## Search for the strain along [0001] under uniaxial stress that gives ZnS (P3m1) the wanted mean nearest-neighbour distance

The aim is to find the strain along [0001] under uniaxial stress at which ZnS (P3m1) has a mean nearest-neighbour distance of 2.2967 Å (within 0.0020 Å), using PBEsol calculations carried out with VASP. At -3.6, -2.4, -1.2 and 0 %, and at no other setting, runs could be performed.

A value of 2.3011 Å is obtained in the first run, at -2.4 %. Given that stretching a crystal usually moves its atoms apart, and that the value so far is too high, the next setting is -3.6 %. It gives 2.2929 Å. No available setting meets the target. Between the neighbouring settings -3.6 % and -2.4 % the results bracket 2.2967 Å, but both lie outside the tolerance. Linear interpolation gives about -3.0 % for the target, and the closest result is that of -3.6 %, at 2.2929 Å.